This section determines the biaxial strain in the (0001) plane that brings the volume per atom of CrMo3N4 (P-6m2) to 9.127 Å³ within 0.020 Å³. The calculations use PBEsol in VASP 6.6.1. The setting must come from the list -1.6, -0.8, 0, +0.8 and +1.6 %, as these are the only values at which a run is possible.

We start the search at 0 %, which gives 9.344 Å³.

So far the value is too high. Given that stretching a crystal usually gives it more volume, the search turns to -1.6 %, where the calculation yields 9.123 Å³. Here the result reaches the target of 9.127 Å³ within the tolerance, and the search ends.